### Which biaxial strain in the (001) plane gives LaFePdGe2 (F222) the wanted volume per atom

The question was at which biaxial strain in the (001) plane the volume per atom of LaFePdGe2 (F222) reached 17.98 Å³, within 0.02 Å³. We answered it with PBEsol calculations in GPAW 26.7.0. We could run the calculations at -2.4, -1.6, -0.8 and 0 % and at no other settings.

At 0 %, the first run gave 18.24 Å³. Stretching a crystal usually gives it more volume. The value so far was too high, so this fixed the side to search. We ran −1.6 % and obtained 17.98 Å³. That met the tolerance. The search was over after two runs.